This study searches for the strain along [11-20] under uniaxial stress that brings the mean nearest-neighbour distance of Ga4TeSe2S (R3m) to 2.448 Å, to within 0.001 Å, using PET-MAD-S 1.6+D3(BJ) calculations in UPET. Only the settings -2.25, -1.5, -0.75 and 0 % were available for the runs.

We start at 0 %, where the calculation yields 2.454 Å.

At this point the result is too high. It is known that stretching a crystal usually moves its atoms apart. This points the search toward -1.5 %, where the value is 2.447 Å.

The result lies within the tolerance, and the search is complete after two runs.